Target maximum zone-centre phonon frequency without LO shift within a group of crystals that contain zirconium

Search over 9 crystals that contain zirconium for a maximum zone-centre phonon frequency without LO shift of 625 cm⁻¹, within 10 cm⁻¹. Method: SevenNet-0. Program: SevenNet. One candidate per run. The mean nearest-neighbour distance of each candidate is known from earlier calculations. The table lists them.

```
candidate   structure  mean nearest-neighbour distance (Å)
ZrHfGe2O6        Pmm2                                2.051
ZrHfPt6B         P4mm                                2.478
ZrHfO4           Cmmm                                2.103
BaSrZr2O6       I-42m                                2.248
Zr10Al3As3      P-62m                                2.791
ZrTiInN         P-6m2                                2.390
Zr3VC4          Pm-3m                                2.311
ZrTaF6          Fm-3m                                2.102
ZrSi3Ge2N8         C2                                1.780
```

For crystals that contain zirconium, earlier results indicate that the maximum zone-centre phonon frequency without LO shift is mostly lower where the mean nearest-neighbour distance is larger. The search uses this to decide which candidate to try.

Starting with Zr10Al3As3 gives a maximum zone-centre phonon frequency without LO shift of 298 cm⁻¹. The result is below the target. Zr3VC4 has a smaller mean nearest-neighbour distance (2.311 Å) and is tried next. It gives 619 cm⁻¹. This is the crystal searched for. The search ends.